## Longitudinal speed of sound across crystals that contain sulfur and the search for a target value

The task is to pick out, from 13 crystals that contain sulfur, a crystal whose longitudinal speed of sound is 4.463 km/s within 0.080 km/s. Each candidate is calculated in turn with LDA, using Quantum ESPRESSO.

The mean atomic mass of each candidate is already known and is listed below.

| candidate | mean atomic mass (u) |
|---|---|
| Zn4TeSe2S (Amm2) | 72 |
| ScS (rock salt) | 39 |
| Be2TeS (P-4m2) | 44 |
| Cu2HgSiS4 (I-42m) | 61 |
| SrPb3S4 (Pm-3m) | 105 |
| ScPb3S4 (Pm-3m) | 99 |
| ZnCd2HgS4 (P-4m2) | 77 |
| Be3CdSe3S (R3m) | 51 |
| Ca2SeS (P4/mmm) | 48 |
| BaS (rock salt) | 85 |
| SiGeSe2S2 (C2) | 54 |
| SrCaS2 (P4/mmm) | 48 |
| AlGaHgS4 (I-4) | 61 |

In earlier results for crystals that contain sulfur, the ones with a higher mean atomic mass were mostly the ones whose longitudinal speed of sound was lower, and that guided the order of the search.

1. Starting with Ca2SeS, the result was 5.816 km/s.
2. That is too high, so the next candidate has a higher mean atomic mass: ZnCd2HgS4, with 77 u. It gave 4.191 km/s.
3. A straight line through the last two results puts the target at a mean atomic mass of about 72 u. Of the candidates left, Zn4TeSe2S comes nearest, at 72 u, and it gave 4.470 km/s.

Since that is close enough to 4.463 km/s, this crystal is the one the search was meant to find, and the search ends after three runs.